### Screening crystals of space group R3m for a target maximum zone-centre phonon frequency without LO shift

Among 15 crystals of space group R3m, a crystal with a maximum zone-centre phonon frequency without LO shift of 264.88 cm⁻¹, within 30.00 cm⁻¹, is sought. Each candidate is calculated in turn with PBEsol using the unnamed code.

For each candidate, the volume per atom from previous calculations is given in the table below.

```
candidate    volume per atom (Å³)
Fe3PO7                       11.8
Mg2Pb2TeSe3                  33.8
Sc2GaIn2N5                   11.4
Ga5AsP3N                     18.8
Al2CS                        15.3
Zn3CdSiSnO8                  11.2
Zn5Te3S2                     24.3
AlGa2In2Sb5                  31.1
InTlPN                       20.9
HgO                          17.2
CdGeAsP                      24.1
GaAl3N4                      10.7
Al2GaInBN5                   10.7
AlGaCO                       11.9
Ga3B2P5                      16.5
```

Among crystals of space group R3m, those with a larger volume per atom have mostly had a lower maximum zone-centre phonon frequency without LO shift in earlier results, and the search uses this as a guide.

Candidate 1 is InTlPN, and the result is 431.02 cm⁻¹. This is above the target, so the next candidate has a larger volume per atom: CdGeAsP, with a volume per atom of 24.1 Å³. It gives 302.72 cm⁻¹. From a straight line through the last two results, the target corresponds to a volume per atom of about 25.0 Å³. The nearest candidate left is Zn5Te3S2, with 24.3 Å³. It gives 320.36 cm⁻¹. Against the rule of thumb, Zn5Te3S2 moved the result away from the target. The volume per atom is therefore not the only factor, and the search goes on. Since the value exceeds the target, a crystal with a larger volume per atom is chosen next. This is AlGa2In2Sb5, at 31.1 Å³, which gives 310.72 cm⁻¹. Too high. Moving to a larger volume per atom, the next candidate is Mg2Pb2TeSe3 (33.8 Å³), with a result of 284.92 cm⁻¹. This matches the target within the tolerance, so this crystal is the one sought.